Which of 8 crystals of four elements has an effective electron mass of 1.073 mₑ, within 0.030 mₑ? We calculate the effective electron mass for one candidate at a time with MS2 in VASP 6.6.1. All calculations use structures relaxed beforehand with r2SCAN+rVV10. The following table lists the minimum direct gap for each candidate, taken from earlier calculations.

```json
[
  {"candidate": "WMo3Te6S2", "structure": "Imm2", "minimum direct gap (eV)": 0.59},
  {"candidate": "GeSnPb2F8", "structure": "P4mm", "minimum direct gap (eV)": 3.51},
  {"candidate": "NbSn2BiO6", "structure": "R3", "minimum direct gap (eV)": 2.34},
  {"candidate": "GeBiSbTe4", "structure": "R3m", "minimum direct gap (eV)": 0.57},
  {"candidate": "Pb4TeSe2S", "structure": "Pm", "minimum direct gap (eV)": 0.43},
  {"candidate": "Sr2GeSnF8", "structure": "P4mm", "minimum direct gap (eV)": 3.77},
  {"candidate": "SiPbTeC", "structure": "R3m", "minimum direct gap (eV)": 0.58},
  {"candidate": "Ca2GeSnF8", "structure": "P4mm", "minimum direct gap (eV)": 3.84}
]
```

The search draws on earlier results for crystals of four elements, which show that a larger minimum direct gap mostly comes with a larger effective electron mass. We start with WMo3Te6S2, which gives 0.605 mₑ. The result lies below the target. We move to a larger minimum direct gap and take GeSnPb2F8 (3.51 eV), which yields 1.118 mₑ. To bring the result down toward the target, we choose a smaller minimum direct gap: NbSn2BiO6 with 2.34 eV, giving 1.055 mₑ. With this result, the crystal matches the target, and the search finishes.